Calculations with PBE in VASP 6.6.1 were used to establish the strain along [0001] under uniaxial stress at which Al3AsPN (P3m1) attained a mean nearest-neighbour distance of 2.159 Å, with a tolerance of 0.001 Å. The grid of settings comprised -1.5, -0.75, 0, +0.75 and +1.5 % only.

The initial setting was −0.75 %, giving 2.161 Å. Because stretching a crystal usually moves its atoms apart, and the result up to that point was too high, −1.5 % was chosen next. It gave 2.159 Å. With this result inside the tolerance, the search ended.